This search covers 8 crystals that contain hafnium. It seeks a minimum direct gap of 0.57 eV (tolerance 0.07 eV) and calculates it with optB88-vdW in CP2K for one candidate at a time. Structural relaxation used a different method, PBE+D3(BJ). Known mean atomic masses of the candidates:

```
candidate,mean atomic mass (u)
ZrHfN2Cl2 (R3m),61.4
ZrHfS4 (C2/m),66.3
ZrHf2S6 (C2/m),71.2
Hf2Se3S (P3m1),104.3
HfBrN (Pmmn),90.8
ZrHf3Se8 (P2/m),104.9
HfPtS4 (P2/m),83.6
HfCl2F2 (Cmmm),57.5
```

Earlier results for crystals that contain hafnium show that those with a higher mean atomic mass mostly have a smaller minimum direct gap. This guides the choice here. First: ZrHfN2Cl2, with a minimum direct gap of 2.32 eV. Too high. Next comes HfBrN, with a higher mean atomic mass of 90.8 u, giving 2.29 eV. That is too high, so a crystal with a higher mean atomic mass is next: ZrHf3Se8, at 104.9 u. It gives 0.46 eV. Joining the last two results by a straight line points to a mean atomic mass of about 104.1 u. Among the rest, Hf2Se3S (P3m1), at 104.3 u, is closest. Its result is 1.29 eV. Outcome: no match. The results and the search rule set a window for mean atomic mass from 104.3 u to 104.9 u. No untried candidate lies in the window. The closest result was 0.46 eV, for ZrHf3Se8.